**The minimum direct gap of ZnS (R3m) as a function of strain along [0001] under uniaxial stress: locating the target**

For ZnS (R3m), we are looking for the strain along [0001] under uniaxial stress that gives a minimum direct gap of 2.73 eV within 0.01 eV. Each run is an r2SCAN calculation in VASP 6.6.1. The available settings are -1.5, -0.75, 0, +0.75 and +1.5 %, and nothing in between can be run.

Starting from +1.5 %, we get 2.68 eV. A value that is too low from the very end of the range narrows things down to one side. Our next run therefore used 0 %, and it returned 2.78 eV. From the last two points, a straight line hits the target at roughly +0.75 %. The closest setting on offer is +0.75 %, with a result of 2.73 eV. That is within the tolerance, so the search ends here after three runs.